We look among 12 crystals that contain lead for a maximum zone-centre phonon frequency without LO shift of 303.6 cm⁻¹ within 10.0 cm⁻¹, calculating one candidate after another with PET-MAD-S 1.6 in UPET 0.3.1.

From earlier calculations, the candidates have the following bulk moduli.

| candidate | bulk modulus (GPa) |
|---|---|
| Co2PdPbO4 (P2/m) | 182 |
| Lu6ZnPbC2 (P4/mmm) | 93 |
| RbPbI3 (cubic perovskite) | 17 |
| SrPbF4 (R-3m) | 74 |
| GeSn2Pb (P-4m2) | 43 |
| Zn2PbP2 (P-4m2) | 70 |
| Ge7SnPb4 (P3m1) | 47 |
| CuPb4Se4S4 (R3m) | 41 |
| CdPbAs2 (P-4m2) | 50 |
| Zn2Pb2As3P (R3m) | 54 |
| RbPb2PBr2 (P-6m2) | 30 |
| Cd2PbP2 (P-4m2) | 61 |

Earlier results for crystals that contain lead show that those with a higher bulk modulus mostly have a higher maximum zone-centre phonon frequency without LO shift. This guides the choice.

The first candidate is Zn2PbP2, with a maximum zone-centre phonon frequency without LO shift of 260.4 cm⁻¹.

The result is too low. SrPbF4, with the higher bulk modulus of 74 GPa, follows and gives 302.4 cm⁻¹.

The result meets 303.6 cm⁻¹ within the tolerance, and this crystal is the one looked for.